The question here is the biaxial strain in the (0001) plane at which Ga2O3 (R-3c) attains a volume per atom of 10.053 Å³, within 0.020 Å³, and it is answered by calculations with MACE-MPA-0 in MACE 0.3.16. Runs could be performed at -1.6, -0.8, 0, +0.8 and +1.6 % and at no other settings.

Starting at 0 %, the value obtained is 9.960 Å³.

The value so far was too low. Since stretching a crystal usually gives it more volume, the next run moved to +1.6 %, which gave 10.161 Å³.

On a straight line through the two latest results, the target falls at about +0.74 %, and the run at +0.8 %, the nearest available setting, gives 10.060 Å³.

Since this is within the tolerance of the target value, the search was complete after three runs.